## Search over share of Ta replaced by Cr for a target gap between filled and empty levels of Ta2O5 (Pmmn)

Using the unnamed code with r2SCAN, I looked for the share of Ta replaced by Cr at which the gap between filled and empty levels of Ta2O5 (Pmmn) came to 1.02 eV, allowing a deviation of 0.02 eV. The set of settings open to calculation was 0, 6.25, 12.5 and 25 %, and nothing else.

The first run, at 0 %, gave 2.86 eV.

The result from the first run, made at an end setting, was too high. Because no setting existed past that end, the search could only continue in one direction, and 12.5 % gave 1.07 eV.

Right direction, not far enough. The next run, further along at 25 %, gave 0.99 eV.

Neither 12.5 % nor 25 % gave a result within the tolerance, although these two neighbouring settings straddled 1.02 eV. Interpolating linearly between them gave about 20.3 %. Of the two, 25 % came closest with 0.99 eV.